Screening films with (11-20) faces that contain phosphorus for a target ionisation energy

Search among 9 films with (11-20) faces that contain phosphorus for an ionisation energy of 5.81 eV, tolerance 0.10 eV. Method: LDA in GPAW 26.7.0, one candidate per run. Earlier calculations give the mean nearest-neighbour distance of each candidate:

| candidate | crystal structure | film | mean nearest-neighbour distance (Å) |
|---|---|---|---|
| AlP(11-20) | wurtzite | 5.8 Å | 2.32 |
| GaP(11-20) | wurtzite | 7.7 Å | 2.32 |
| Al2PN(11-20) | P3m1 | 6.9 Å | 1.95 |
| BaCuP(11-20) | P6_3/mmc | 6.1 Å | 2.53 |
| ZnCdPF(11-20) | P-6m2 | 6.1 Å | 2.25 |
| Ga2AsP(11-20) | R3m | 3.9 Å | 2.32 |
| Ba2PCl(11-20) | R-3m | 6.8 Å | 3.06 |
| AlInAsP(11-20) | R3m | 10.1 Å | 2.42 |
| BP(11-20) | wurtzite | 6.3 Å | 1.87 |

The choice follows a trend seen in earlier results. For films with (11-20) faces that contain phosphorus, those with a larger mean nearest-neighbour distance mostly have a lower ionisation energy.

Run 1 is Ga2AsP(11-20). The ionisation energy comes out at 5.59 eV. The result is below target. We move to a smaller mean nearest-neighbour distance and pick ZnCdPF(11-20) (2.25 Å). Result: 5.65 eV. Too low. We choose Al2PN(11-20), with a smaller mean nearest-neighbour distance of 1.95 Å. It gives 5.43 eV. The result for Al2PN(11-20) moved away from the target, against the rule of thumb. The mean nearest-neighbour distance does not decide alone. The search continues. With the last result too low, BP(11-20) follows (mean nearest-neighbour distance 1.87 Å, which is smaller), and it gives 5.81 eV. At 5.81 eV, BP(11-20) is close enough to 5.81 eV. The search ends after four runs.